### Search over shear strain ε_xy for a specified shortest interatomic distance of W (bcc)

We require the shear strain ε_xy that brings the shortest interatomic distance of W (bcc) to 2.729 Å (tolerance 0.002 Å). Runs were made with the unnamed plane-wave code at the r2SCAN level. For this study, calculations are possible at 0, +0.29, +0.57, +0.86, +1.14, +1.43 and +1.71 % and at no other setting.

A first calculation at 0 % yields 2.744 Å. Because the first setting was at the edge of the range and its value was too high, the remaining settings all lie in one direction. +0.29 % follows and returns 2.739 Å. The last two runs, joined by a straight line, point to about +0.87 %. The run at +0.86 %, the nearest available, gives 2.729 Å. That lies within tolerance, and no further runs are needed.

For reference, all runs are tabulated below in chronological order.

```
strain (%)	shortest distance (Å)
0	2.744
0.29	2.739
0.86	2.729
```